## Choice of a crystal with a prescribed band gap from crystals of space group P3m1 that contain carbon

The question here is which of 8 crystals of space group P3m1 that contain carbon has a band gap of 1.122 eV, within 0.050 eV. I calculated the band gap for one candidate at a time with PW91 in VASP. The crystal structures were relaxed beforehand with a different method, PBE. For all candidates the mean atomic mass is known beforehand, as shown here.

| candidate | mean atomic mass (u) |
|---|---|
| Si3Ge2SnC2 | 47 |
| Ti2Si3C5 | 24 |
| SiC2 | 17 |
| Hf2TiCN2 | 74 |
| Si2GeC | 35 |
| TiSiC2 | 25 |
| Zr2Si3C5 | 33 |
| Hf2Si3C5 | 50 |

Earlier results for crystals of space group P3m1 that contain carbon show that those with a higher mean atomic mass mostly have a smaller band gap, and I used this to guide the choice. I began with Si3Ge2SnC2, which gave 0.000 eV. The value was too low. SiC2 has a lower mean atomic mass (17 u) and gave 1.327 eV. From the last two results, a linear estimate pointed to a mean atomic mass of about 22 u. Among the remaining candidates, Ti2Si3C5 was closest, with 24 u, and its result was 1.100 eV. That places the crystal within the tolerance, and the search among the candidates ended there.